# Strain along [1-100] under uniaxial stress as a means of setting the minimum direct gap of MoSi2 (P6_222)

At what strain along [1-100] under uniaxial stress does the minimum direct gap of MoSi2 (P6_222) reach 1.07 eV, within 0.01 eV? We answer this with HSEsol calculations in VASP. The crystal structures had been relaxed with PBEsol before these calculations. Runs are limited to 0, +0.8, +1.6 and +2.4 %, and no intermediate settings are available.

The first run, at 0 %, gives 1.13 eV. At the extreme setting used first, the value was too high. Settings on one side are therefore the only ones left, and +1.6 % was tried next. It gave 1.01 eV. Drawing a straight line through the two most recent points gives about +0.80 % for the target. The closest setting we can use is +0.8 %, and it yields 1.07 eV. The target value is thus reached within the tolerance, and the search ends at this point.